**Screening of crystals that contain hafnium for a target effective hole mass**

Sought: which of 8 crystals that contain hafnium has an effective hole mass of 2.88 mₑ, within 0.07 mₑ. The effective hole mass is calculated with WC in GPAW, one candidate at a time. Prior to these calculations, all structures had been relaxed with PBE.

Earlier calculations give the following values of minimum direct gap for the candidates.

```
candidate	minimum direct gap (eV)
HfSiC2 (P6_3mc)	1.022
HfAl2GeO6 (P4/mmm)	2.407
HfAl2SnO6 (P4/mmm)	2.175
MgHfO3 (C2/m)	3.810
HfSi2GeO8 (P2/m)	1.839
Ca2ZrHfO6 (R3m)	3.638
HfTiPb2O6 (P4mm)	2.047
BaHfAl2O6 (P4/mmm)	2.435
```

Previous results for crystals that contain hafnium indicate that a larger minimum direct gap mostly comes with a larger effective hole mass. Candidates were chosen with this in mind. First candidate: HfSi2GeO8. Result: 1.55 mₑ. The value lies below the target. A larger minimum direct gap is therefore sought, and Ca2ZrHfO6, at 3.638 eV, gives 1.51 mₑ. Against the rule of thumb, Ca2ZrHfO6 moved the result away from the target. Clearly the minimum direct gap is not the only factor, and the search goes on. To bring the result up, MgHfO3 is calculated next, with a larger minimum direct gap of 3.810 eV. It gives 2.86 mₑ. This crystal meets the target. The search was completed in three runs.